We want an in-plane stress of -3.740 GPa for LiF (rock salt), within 0.300 GPa. The setting to change is the biaxial strain in the (111) plane. All runs are PBEsol calculations in Quantum ESPRESSO. We can only run the calculation at -2, -1, +1 and +2 %. No other settings are available.

The first setting is +1 %. It gives 1.615 GPa.

The last run gives a value that is too high. The next setting follows from the fact that more stretching needs more tensile stress. It is -1 %, and it gives -1.867 GPa.

A linear estimate puts the target at about -2.1 %. We choose the nearest setting, -2 %. The run gives -3.846 GPa.

The value matches -3.740 GPa within the tolerance, and no further run is needed.